# Searching over biaxial strain in the (001) plane for a target in-plane stress in Cu2GeSe3 (Imm2)

Our question: at what biaxial strain in the (001) plane does the in-plane stress of Cu2GeSe3 (Imm2) reach 0.4 GPa, within 0.1 GPa? We answer it with PBEsol calculations in the unnamed plane-wave code. The available settings are -1, -0.5, +0.5 and +1 %. No values in between can be computed here.

Our starting point is −0.5 %. There the value is −0.4 GPa. So far the value is too low. Since more stretching needs more tensile stress, the search moves to +1 %. That run gives 0.7 GPa.

From a straight line through the last two results, we expect the target near +0.59 %. The nearest setting on offer is +0.5 %. There we get 0.4 GPa. That meets the tolerance. No further runs are needed.

Here is the full list of runs. The order is the order of calculation.

```
strain (%),in-plane stress (GPa)
-0.5,-0.4
1,0.7
0.5,0.4
```